# Biaxial strain in the (001) plane as a means to set the volume per atom of CaF2 (fluorite)

The question is at which biaxial strain in the (001) plane the volume per atom of CaF2 (fluorite) reaches 13.96 Å³, within 0.05 Å³. Calculations with PBE in GPAW answer it. The calculations cover only the settings 0, +1.5, +3 and +4.5 %.

A first run is made at +4.5 %. The result is 14.94 Å³.
The result so far is too high. Since stretching a crystal usually gives it more volume, the next setting is +1.5 %. It gives 14.27 Å³.
A straight line through the last two runs reaches the target at about +0.1 %. The nearest setting available is 0 %. It gives 13.96 Å³.
The result is close enough to the target. The search took three runs.